Using PBEsol in GPAW, candidates among 12 crystals that contain tin are calculated one by one until one has a volume per atom within 0.8 Å³ of 21.0 Å³. Each candidate's mean atomic mass is listed here:

```
candidate,structure,mean atomic mass (u)
BaSnSO2,P4/mmm,64.0
Ba3Al2Sn2,Immm,100.5
Li4Mg2SiSn,Cmm2,27.9
InNi2Sn,Heusler,87.7
Cs4SnTeS3,Cc,97.1
AuSn,CsCl type,157.8
VSn2,P6_422,96.1
Co4Ag5Sn3,P3m1,94.3
Tl2SnF6,Fm-3m,71.3
CuAu2Sn3,P6_3/mcm,135.6
LuNi2Sn,Heusler,102.8
SnPb5Te6,C2/m,160.0
```

Among crystals that contain tin, a higher mean atomic mass has mostly gone with a larger volume per atom in earlier results, so the search uses this as a guide.

1. Candidate one, SnPb5Te6, has a volume per atom of 32.9 Å³.
2. Above the target: a lower mean atomic mass is needed, and LuNi2Sn, at 102.8 u, gives 15.7 Å³.
3. A straight line through the last two results puts the target at a mean atomic mass of about 120.4 u. Of the crystals left, CuAu2Sn3 comes nearest (135.6 u) and gives 21.2 Å³.

Here the crystal meets the target of 21.0 Å³, and no further candidates need checking.